The exercise asked which of 10 crystals that contain oxygen had a maximum zone-centre phonon frequency without LO shift of 1423 cm⁻¹, within 30 cm⁻¹. The maximum zone-centre phonon frequency without LO shift was calculated with PBE in the unnamed code, one candidate at a time. Earlier calculations had given the mean nearest-neighbour distance for every candidate. These values are collected in the following table.

| candidate | structure | mean nearest-neighbour distance (Å) |
|---|---|---|
| CsScMo2O8 | P-3m1 | 1.932 |
| B3BiO6 | C2 | 1.457 |
| YAlO3 | Imma | 1.974 |
| Na2SO4 | Cmcm | 1.746 |
| YAlO3 | Pnma | 1.990 |
| NaHO | Cmcm | 1.425 |
| SrNbO3 | cubic perovskite | 2.199 |
| Ca2LiOsO6 | Fm-3m | 2.060 |
| CoSbO3 | P4mm | 1.947 |
| SrTiO3 | cubic perovskite | 2.131 |

The choice was guided by earlier results for crystals that contain oxygen: among them, a larger mean nearest-neighbour distance mostly came with a lower maximum zone-centre phonon frequency without LO shift. We began with CoSbO3 and obtained 586 cm⁻¹. The last value fell short of the target, so Na2SO4, with its smaller mean nearest-neighbour distance of 1.746 Å, was calculated next, giving 1145 cm⁻¹. The value lay below the target, so the search moved to a smaller mean nearest-neighbour distance. For B3BiO6, with 1.457 Å, the calculation gave 1440 cm⁻¹. The value was close enough to 1423 cm⁻¹, and the search stopped with this crystal.